We search 11 crystals of three elements for one whose effective hole mass equals 0.45 mₑ within 0.06 mₑ. Each candidate in turn gets a calculation with LDA in VASP.

The following table collects the minimum direct gap of the candidates, as earlier calculations give it.

```
candidate  structure  minimum direct gap (eV)
MgZn3O4         P3m1                     1.21
TaGaO4            P1                     3.98
LuYO3           P3m1                     4.63
AlGa4As5          Cm                     0.73
Hf5SiN8          I-4                     1.78
La3NbO7         Cmcm                     2.99
Al3GaO6           R3                     5.18
CdZnS2          P3m1                     1.22
Y2CdS4        spinel                     0.86
Rb4BrCl3        Pmmm                     4.46
Ga3AlN4         P3m1                     2.52
```

Earlier results for crystals of three elements guide the search. In these crystals, the effective hole mass is mostly larger when the minimum direct gap is larger.

1. The search starts with Hf5SiN8, whose effective hole mass comes out as 1.45 mₑ.
2. A smaller minimum direct gap should bring the value down, so we try AlGa4As5 (0.73 eV) and find 0.11 mₑ.
3. Joining the last two results by a straight line, we expect the target at a minimum direct gap of about 1.00 eV. Y2CdS4, at 0.86 eV, lies nearest and gives 0.46 mₑ.

That matches the target of 0.45 mₑ, and the search stops after three runs.